## Looking among crystals that contain nitrogen for a set effective hole mass

Aim: among 13 crystals that contain nitrogen, find one with an effective hole mass of 1.89 mₑ, within 0.06 mₑ. Candidates are calculated one by one with PBEsol in GPAW. Each candidate has a known band gap from earlier calculations. They are as follows.

```
candidate   structure  band gap (eV)
ZnH8Br2N4        C2/m            4.2
MgZnSi2N4          Pc            3.5
Al7InN8          P3m1            1.4
La8Se3S3N4         Pm            0.9
Hf2SN2          P-3m1            0.8
Y2Sc2InN5          P1            0.7
K2NaN9           C2/m            4.3
Hf5SiN8         F-43m            1.0
AlN          P6_3/mmc            3.3
Zr3Hf3N8         R-3m            0.6
TaInN2O          C2/m            0.6
Al2InN3        Cmc2_1            2.2
Ca3PN           Pm-3m            0.7
```

For crystals that contain nitrogen, earlier results link a larger band gap with a larger effective hole mass in most cases. That trend steers the choice of candidate.

Starting with Ca3PN, the result is 0.24 mₑ. Below the target, so the search moves to a larger band gap. K2NaN9, with 4.3 eV, gives 2.32 mₑ. On a linear estimate the target needs a band gap of about 3.6 eV. Among the remaining candidates, MgZnSi2N4 is closest at 3.5 eV. Its result is 1.13 mₑ. Linear estimate from the last two results: a band gap of about 4.0 eV. The closest remaining candidate is ZnH8Br2N4, at 4.2 eV. It gives 1.70 mₑ. The search has come to an end with no match for 1.89 mₑ. Judging by the results and the rule behind the search, the band gap ought to be between 4.2 eV and 4.3 eV. None of the untried candidates sits in that band. Of those tried, ZnH8Br2N4 was nearest, with 1.70 mₑ.